For PbTiO3 (I4/m), we look for the biaxial strain in the (001) plane at which the band gap comes to 2.26 eV, within 0.01 eV. Each run is a calculation with PBEsol in Quantum ESPRESSO. Calculations are available only at the following settings: 0, +1.2, +2.4 and +3.6 %.

The first run, at +2.4 %, gives 2.32 eV.

Too high, then. One result alone does not show the direction, so the next run is at +3.6 %. The result is 2.38 eV.

A linear estimate from the last two runs puts the target at about +1.2 %. The nearest setting we can use is +1.2 %, and it gives 2.26 eV.

The result lies within the tolerance, so no further runs are needed.